### Setting the density of Si2GeSn (P-4m2) by biaxial strain in the (001) plane

The task is to determine the biaxial strain in the (001) plane that brings the density of Si2GeSn (P-4m2) to 4.076 g/cm³ within 0.007 g/cm³. All runs use PBE in GPAW. Runs are available only at the following settings: -1.5, -0.75, 0, +0.75 and +1.5 %.

At +1.5 %, the first result is 4.053 g/cm³. Value so far: too low. Known behaviour: stretching a crystal usually lowers its density. Next setting: 0 %, result 4.127 g/cm³. Drawing a straight line through the last two points puts the target near +1.03 %. The run at +0.75 %, the closest available setting, gives 4.089 g/cm³. The results for the adjacent settings +0.75 % and +1.5 % enclose 4.076 g/cm³, yet each lies outside the tolerance. The closest result belongs to +0.75 % and amounts to 4.089 g/cm³. Joining the two results by a straight line gives an estimate of about +1.02 % for the target.

All runs described above are listed below in the order in which they were made.

<table>
<tr><th>strain (%)</th><th>density (g/cm³)</th></tr>
<tr><td>1.5</td><td>4.053</td></tr>
<tr><td>0</td><td>4.127</td></tr>
<tr><td>0.75</td><td>4.089</td></tr>
</table>